At what share of Ni replaced by Pd does the lattice parameter c of Ni4Si3Ge (R3) reach 8.2109 Å, to within 0.0100 Å? We answer this with calculations using PET-OMAD-S in UPET. The set of available settings is limited to 0, 6.25, 12.5 and 25 %.

The first calculation is made at 12.5 % and gives 8.0405 Å. This is too low. With only one run it is not clear which way to go, so a second run is made at 6.25 %. It gives 7.9878 Å. Moving this way made things worse, so the next run is at 25 %, on the opposite side. It gives 8.2045 Å. That is within the tolerance, so the search finishes after three runs.